Which of 10 crystals that contain tin has a formation energy of -1.50 eV/atom, to within 0.08 eV/atom? Each candidate is calculated in turn with r2SCAN in the unnamed code.

The table below gives the known mean atomic mass of every candidate.

```
candidate	structure	mean atomic mass (u)
Si2GeSnO8	Imm2	31
SnO2	I-42d	50
Mg2HfSnO6	R3	44
CdSnAs2	I-42d	95
Sn2Pb2Te3Se	Pmmm	139
SrSn2PbO6	Fm-3m	63
AuPdSn2	P-3m1	135
Nb4Sn3	I4/mmm	104
NiAgPd4Sn2	Pmmm	104
GeSn3	P3m1	107
```

For crystals that contain tin, previous results suggest that the formation energy is mostly higher when the mean atomic mass is higher, and the candidates are chosen with this in mind.

The search starts with GeSn3, which gives 0.06 eV/atom.

The result exceeds the target, so a crystal with a lower mean atomic mass is needed. SnO2, with 50 u, gives -1.40 eV/atom.

On a linear estimate, the target corresponds to a mean atomic mass near 46 u. Among the remaining crystals Mg2HfSnO6 is closest, at 44 u, and its result is -2.87 eV/atom.

Search closed after three runs. On the evidence gathered, the wanted mean atomic mass should lie between 44 u and 50 u. None of the candidates not yet calculated falls in that window. Of those calculated, SnO2 came nearest, at -1.40 eV/atom.